**Worked example: choosing from films with (10-10) faces by surface energy**

Here we search 12 films with (10-10) faces for a surface energy of 0.65 J/m², allowing 0.05 J/m² either way. Every calculation is a PBE run in GPAW 26.7.0, made for one candidate before moving on.

The following table lists the mean nearest-neighbour distance of the candidates, as found in earlier calculations.

| candidate | crystal structure | film | mean nearest-neighbour distance (Å) |
|---|---|---|---|
| TaSiC2(10-10) | P6_3mc | 13.9 Å | 1.9376 |
| NiAs(10-10) | NiAs type | 6.3 Å | 2.3849 |
| Pt2B(10-10) | P6_3/mmc | 10.2 Å | 2.1508 |
| Zn2SeS(10-10) | P6_3mc | 6.8 Å | 2.3097 |
| TiCrS2(10-10) | P-3m1 | 8.8 Å | 2.3952 |
| GaSn(10-10) | NiAs type | 3.8 Å | 2.8528 |
| K(10-10) | P6_3/mmc | 8.2 Å | 4.6141 |
| NbC(10-10) | P6_3/mmc | 6.4 Å | 2.0948 |
| Zn(10-10) | hcp | 11.4 Å | 2.6258 |
| Ba3Al3SiGe2(10-10) | R32 | 8.7 Å | 2.8364 |
| GaSb(10-10) | wurtzite | 15.2 Å | 2.6643 |
| GaSe(10-10) | NiAs type | 6.5 Å | 2.6916 |

Among films with (10-10) faces, a larger mean nearest-neighbour distance has mostly gone with a lower surface energy in earlier results, and this guides which candidate to try.

Take Pt2B(10-10) first. Its calculated surface energy is 1.13 J/m². The result is above the target. The next candidate should have a larger mean nearest-neighbour distance, and GaSe(10-10), at 2.6916 Å, gives 0.27 J/m². A straight line through the last two results puts the target at a mean nearest-neighbour distance of about 2.4526 Å. Of the candidates left, TiCrS2(10-10) (2.3952 Å) comes nearest, and it gives 0.64 J/m². This crystal is therefore the one we wanted, found after three runs.